Selection of a crystal from films that contain silver for a set work function

A search was made among 12 films that contain silver for a work function of 4.64 eV, within 0.03 eV, with each candidate calculated in turn using PBEsol in VASP 6.6.1.

Earlier calculations had already provided the mean nearest-neighbour distance for each candidate, as shown below.

```
candidate         crystal structure                     film  mean nearest-neighbour distance (Å)
CuAg2Sn(100)                   Pmmn                    4.6 Å                                2.761
In4NiAg(100)                   I422                    6.7 Å                                2.627
Al2CoAg(110)                   P4mm                    9.0 Å                                2.466
MgAg(110)                 CsCl type                    7.0 Å                                2.798
Zr2Ag(001)                   I4/mmm                    6.0 Å                                2.937
CuAgO4(110)                    Imma                    6.1 Å                                1.882
Ag2PdSn(100)                   Pmmn                    7.0 Å                                2.774
Ca2GaAg(010)                   Amm2                    4.1 Å                                2.797
Mg15Zn2Ag3(0001)                  –  12 Å, Zn at the surface                                2.975
CoAg(110)                    P4/nmm                    5.8 Å                                2.468
AgBiS2(11-20)                  R-3m                    6.0 Å                                2.635
Ag3Sn(100)                        –   7 Å, Ag at the surface                                2.912
```

In earlier results for films that contain silver, crystals whose mean nearest-neighbour distance was larger mostly had a smaller work function. Candidates were chosen with this in mind.

AgBiS2(11-20) was calculated first, and its work function was found to be 4.49 eV. The value lay below the target, so the search moved to a smaller mean nearest-neighbour distance. For In4NiAg(100), with 2.627 Å, the calculation gave 4.22 eV. The value for In4NiAg(100) departed from the target rather than approaching it, indicating that factors other than the mean nearest-neighbour distance were involved. Being too low, the result led to the choice of CoAg(110), a crystal with a smaller mean nearest-neighbour distance of 2.468 Å, which yielded 4.64 eV. This crystal satisfied the requirement of 4.64 eV, and the search closed after three runs.